### The density of states near the Fermi level of crystals that contain ruthenium: locating a chosen value

To find which of 12 crystals that contain ruthenium reaches a density of states near the Fermi level of 0.980 states/eV per atom within 0.040 states/eV per atom, calculations with revPBE in GPAW are made candidate by candidate. The structures used here had been relaxed beforehand with PBE. The following table gives the known mean atomic mass of each candidate.

```
candidate            mean atomic mass (u)
Sc2Cu3Ru3C2 (Pmmm)                  60.78
Sc2Cu3Ru3C2 (P4mm)                  60.78
MnCo2RuPb2 (P-3m1)                 114.71
AlCdCoRu (P4mm)                     74.85
ZrNiRuSi2 (I-4m2)                   61.43
Co2AgRu (P3m1)                      81.70
AlCoRuGe (P4mm)                     64.90
Sc2Cu3Ru3C2 (P-4m2)                 60.78
CuRu2 (P4/mmm)                      88.56
AlGaCoRu (P4mm)                     64.18
CoNiPdRu (Pmmm)                     81.28
RuO2 (rutile)                       44.36
```

Among crystals that contain ruthenium, a higher mean atomic mass has mostly gone with a higher density of states near the Fermi level in earlier results, and this guides the search.

For RuO2, the first candidate, the result is 0.606 states/eV per atom.

The value falls short, so the choice falls on a higher mean atomic mass: Sc2Cu3Ru3C2 (Pmmm) (60.78 u) yields 0.418 states/eV per atom.

For Sc2Cu3Ru3C2 (Pmmm), the result moved away from the target, against the rule of thumb, so the mean atomic mass is evidently not all that counts. The search goes on. Since the result is too low, the next candidate has a higher mean atomic mass. This is CuRu2, at 88.56 u, and it gives 1.532 states/eV per atom.

On a straight line through the two latest results, the target lies near a mean atomic mass of 74.79 u. Among the remaining candidates, AlCdCoRu (74.85 u) is closest and yields 1.004 states/eV per atom.

This ends the search: AlCdCoRu gives 1.004 states/eV per atom, after four runs.